The search runs over 10 sheets that contain tellurium. The target interlayer binding energy is 0.179 J/m², within 0.008 J/m². One candidate at a time gets a rev-vdW-DF2 calculation in VASP. We start from what earlier calculations give us. That is the layer spacing of every candidate, listed below.

| candidate | form | layer spacing (Å) |
|---|---|---|
| VTe2 | parallel, Te over a hollow | 6.78 |
| SnBiSbTe4 | parallel, Te over Te | 15.11 |
| Bi2Te2Se | turned 180°, Te over Se | 11.20 |
| MoTeSe | parallel, Te over a hollow | 6.74 |
| Sc2GeTe2Se2 | parallel, Se over Ge | 14.03 |
| PtTe | turned 180°, Te over Te | 7.21 |
| GeSb2Te3S | parallel, Te over Sb | 13.87 |
| WTeS | parallel, S over Te | 7.25 |
| HfTeSe | turned 180°, Se over Te | 7.13 |
| GeBiSbTe4 | parallel, Te over Te | 15.10 |

Earlier results give us a hint for sheets that contain tellurium. Those with a larger layer spacing mostly have a lower interlayer binding energy. We let this guide the choice.

1. We calculate GeSb2Te3S first and get 0.311 J/m².
2. The result is too high, so the next layer spacing should be larger. SnBiSbTe4 has 15.11 Å. It gives 0.183 J/m².

That does it. SnBiSbTe4 gives 0.183 J/m², which counts as 0.179 J/m². We needed two runs.